To find which of 11 crystals that contain barium had an effective hole mass of 0.429 mₑ (tolerance 0.050 mₑ), I calculated the effective hole mass candidate by candidate using VASP with PBEsol. For each candidate, the band gap from earlier calculations is shown in the table.

```
candidate,structure,band gap (eV)
Ba3Sc2O5F2,I4/mmm,3.986
BaMoSe4,I4_1/a,0.459
Cs2BaSnI6,P4/m,1.506
Ba2AuP,Heusler,0.574
BaAsH,R3m,0.479
BaBi2Cl8,C2/m,2.672
BaCdSO,Cmcm,1.612
BaSrHfSnO6,P4/mmm,1.932
Ba4Y2ScInSe10,Cm,1.349
Ba2Cl3F,Pn-3m,5.499
Ba3Y2O6,I4/mmm,2.538
```

For crystals that contain barium, a larger band gap had mostly gone with a larger effective hole mass in earlier results. I chose candidates with that in mind.

My first pick was BaBi2Cl8, with a result of 1.200 mₑ. That was too high, so I took a crystal with a smaller band gap next: BaAsH, with a band gap of 0.479 eV. It gave 0.262 mₑ. From a linear estimate based on the last two results, the target corresponded to a band gap of roughly 0.869 eV. The closest remaining candidate was Ba2AuP, at 0.574 eV, which gave 0.214 mₑ. The step to Ba2AuP led away from the target, against expectation, so the band gap did not tell the whole story. The search continued. Since the value was too low, I went for Ba4Y2ScInSe10, with a larger band gap of 1.349 eV. It came out at 0.455 mₑ. That was within the tolerance of the target, so this crystal was the one I was looking for.